Control of the lattice parameter a of MgO (rock salt) by the share of Mg replaced by Bi

The task is to find the share of Mg replaced by Bi at which MgO (rock salt) has a lattice parameter a of 4.21 Å, within 0.01 Å, using PET-OMat-S+D3(BJ) in UPET 0.3.1. Calculations are available only at the following settings: 0, 3.7, 6.25 and 12.5 %.

At 6.25 %, the first run yields 4.32 Å.

A second run is needed to find the direction, since the value is too high. At 3.7 % it gives 4.26 Å.

A straight line through the two latest runs gives about 1.6 %. Rounded to the nearest setting, 0 %, the run yields 4.21 Å.

This is within the tolerance, which ends the search after three runs.